## A crystal with a given maximum zone-centre phonon frequency without LO shift among crystals that contain hafnium

The aim is to find, among 11 crystals that contain hafnium, one with a maximum zone-centre phonon frequency without LO shift of 833.42 cm⁻¹ ± 30.00 cm⁻¹. Candidates are calculated one by one with PET-MAD-S 1.6+D3(BJ) in UPET 0.3.1.

The bulk modulus of each candidate is known from earlier calculations:

| candidate | bulk modulus (GPa) |
|---|---|
| LiHfAlPd (F-43m) | 125 |
| HfPtSi (half-Heusler) | 178 |
| HfSiC2 (P6_3mc) | 166 |
| HfO2 (P4_2/nmc) | 203 |
| ZrHf2Se4S2 (Cm) | 34 |
| HfSe2 (CdI2 type) | 41 |
| ZrHfTiS6 (R3) | 41 |
| HfPtSe4 (P2/m) | 36 |
| HfSiSn2O8 (Cmmm) | 233 |
| Hf3Si3N8 (R3) | 159 |
| ZrHf3Se7S (Cm) | 32 |

For crystals that contain hafnium, a higher bulk modulus mostly goes with a higher maximum zone-centre phonon frequency without LO shift. The choice of candidate follows this.

A first calculation on HfO2 gives 689.74 cm⁻¹. The value is below the target, so we pick a higher bulk modulus. HfSiSn2O8 has 233 GPa and gives 828.82 cm⁻¹. This crystal matches the target. No further candidates are needed.